# Screening of crystals of space group P6/mmm for a target basal-plane product of resistivity and mean free path

This search looked for a crystal among 10 crystals of space group P6/mmm with a basal-plane product of resistivity and mean free path of 4.62 ×10⁻¹⁶ Ω m², within 0.20 ×10⁻¹⁶ Ω m². The basal-plane product of resistivity and mean free path was computed one candidate at a time, with r2SCAN in the unnamed plane-wave code.

Earlier calculations had given the Fermi velocity for each candidate, as shown in the following table.

| candidate | mean Fermi velocity (×10⁵ m/s) |
|---|---|
| MoB2 | 6.64 |
| SrGa2 | 5.74 |
| VB2 | 5.11 |
| ScB2 | 6.30 |
| TaP2 | 7.55 |
| NbC2 | 8.40 |
| NbP2 | 6.81 |
| ScC2 | 6.77 |
| LaRu2 | 3.47 |
| ZrP2 | 7.76 |

Among crystals of space group P6/mmm, a higher Fermi velocity had mostly come with a smaller basal-plane product of resistivity and mean free path in earlier results, so this trend was followed when picking candidates.

1. For the first candidate, VB2, the basal-plane product of resistivity and mean free path was 7.95 ×10⁻¹⁶ Ω m².
2. The value was too high. The next candidate therefore had a higher Fermi velocity: ScB2, with 6.30 ×10⁵ m/s, which gave 9.93 ×10⁻¹⁶ Ω m².
3. Contrary to the rule of thumb, the result for ScB2 was further from the target. So the Fermi velocity was not all that counted, and I carried on with the search. Since the result was above the target, I moved to a higher Fermi velocity and took NbC2 (8.40 ×10⁵ m/s). This gave 4.63 ×10⁻¹⁶ Ω m².

This identified the crystal that had been sought, so no more candidates were checked.